Setting the band gap of MgZnO2 (P-4m2) through the pressure

Which pressure gives MgZnO2 (P-4m2) a band gap of 2.16 eV, within 0.01 eV? Runs with PBE+D3(BJ) in GPAW 26.7.0 settle the question. The crystal structures were relaxed with PBEsol beforehand. Calculations are available only at the following settings: 0, 4, 8 and 12 GPa.

At 0 GPa, the first run yields 1.99 eV. Since the first run sat at the edge of the available settings and fell short, the next run uses 8 GPa from the remaining side. The result is 2.15 eV. The target of 2.16 eV is thus met within the tolerance, and the search stops here.